For Ag2W3 (Fmmm), we look for the biaxial strain in the (100) plane that gives a volume per atom of 16.992 Å³, accepting a deviation of 0.040 Å³. The runs are done with LAMMPS 22 Jul 2025 at the EAM level. For this question, only the settings -1.2, 0, +1.2 and +2.4 % are open to us in the runs.

The first run, at 0 %, gives 16.768 Å³. Known from physics: stretching a crystal usually gives it more volume. With the current value too low, the search moves to +2.4 % and obtains 17.269 Å³. From a linear estimate through the two most recent runs, the target should lie at about +1.1 %. The next run is at +1.2 %, the nearest available setting, and gives 17.015 Å³. Since this value is within the tolerance, we stop here, after three runs.